There are 12 candidates, all of them crystals of four elements. We want one with a minimum direct gap of 0.959 eV, accurate to 0.100 eV. The calculations use G0W0@PBE, run in VASP. The crystal structures were relaxed beforehand with PBEsol. For all candidates, the mean atomic mass is known in advance. The values are as follows.

| candidate | structure | mean atomic mass (u) |
|---|---|---|
| ZrHfSe2S2 | C2 | 82.0 |
| NaTa2AgO6 | R3 | 58.9 |
| Ba2MgSO6 | Fm-3m | 42.7 |
| BaZnAsF | P4/nmm | 74.2 |
| CaMg2BiP | P3m1 | 65.7 |
| GaIn2BN4 | P3m1 | 45.8 |
| CsGeI2Br | P4/mmm | 107.8 |
| Al2Ga4AsP5 | Pmm2 | 46.9 |
| CaZn2CdO4 | Amm2 | 43.4 |
| GaInB2N4 | Cm | 32.8 |
| KV2HO6 | R3 | 23.8 |
| AlInB2N4 | P3m1 | 27.4 |

We can use a trend found in earlier results for crystals of four elements. In these crystals, the minimum direct gap is mostly smaller where the mean atomic mass is higher. That guides our choice.

A first calculation for GaInB2N4 yields a minimum direct gap of 3.073 eV.

The last result lies above the target. We pick BaZnAsF, since its mean atomic mass of 74.2 u is higher. Its result is 0.901 eV.

The value matches the target within the tolerance. This crystal is the one sought, found after two runs.